We look for the pressure that brings the density of ReSeS (P6_3mc) to 9.66 g/cm³, within 0.02 g/cm³, using PBE+D3(BJ) calculations in VASP 6.6.1. We can compute the crystal only at 0, 1, 2 and 3 GPa.

The search opens at 0 GPa with a result of 9.21 g/cm³. The value so far is too low. Since pressure raises the density, the next run moves to 2 GPa, which gives 9.53 g/cm³. Fitting a straight line to the last two runs, we expect the target at about 2.8 GPa. The run at 3 GPa, the nearest setting, returns 9.67 g/cm³. That meets the target of 9.66 g/cm³ within the tolerance, so no further runs are needed.